The aim is to find, among 9 films with (11-20) faces, a crystal whose surface energy is 0.45 J/m² within 0.10 J/m². We calculate one candidate after another, using r2SCAN in the unnamed plane-wave code. From earlier calculations, the mean nearest-neighbour distance of each candidate is already known, and the table below lists these values.

| candidate | crystal structure | film | mean nearest-neighbour distance (Å) |
|---|---|---|---|
| MgSc2N(11-20) | P6_3/mmc | 8.0 Å | 2.3629 |
| HfB2(11-20) | P6/mmm | 10.9 Å | 2.0163 |
| ScInO3(11-20) | R-3 | 10.7 Å | 2.0502 |
| Al3GaP2N2(11-20) | P3m1 | 5.2 Å | 2.0237 |
| Al3InBAs5(11-20) | R3m | 7.9 Å | 2.3403 |
| CdHg2Te2Se(11-20) | P3m1 | 9.2 Å | 2.7019 |
| Al4GaAsP4(11-20) | R3m | 3.9 Å | 2.2958 |
| SrCuAs(11-20) | P6_3/mmc | 4.2 Å | 2.5276 |
| HfTiCN(11-20) | R3m | 9.4 Å | 2.0867 |

Among films with (11-20) faces, a larger mean nearest-neighbour distance has mostly gone together with a lower surface energy in earlier results. This helps us decide which candidate to try. We start with HfB2(11-20), which gives 3.79 J/m². The value is too high. CdHg2Te2Se(11-20) has a larger mean nearest-neighbour distance, namely 2.7019 Å, so it comes next, giving 0.17 J/m². Since this falls short, the next candidate should have a smaller mean nearest-neighbour distance. We take SrCuAs(11-20), with 2.5276 Å, and get 0.90 J/m². No untried candidate has a mean nearest-neighbour distance between 2.5276 Å and 2.7019 Å, which is where the results so far and the search rule place the wanted crystal. The search therefore closes here, after three runs, with CdHg2Te2Se(11-20)'s 0.17 J/m² as the closest result.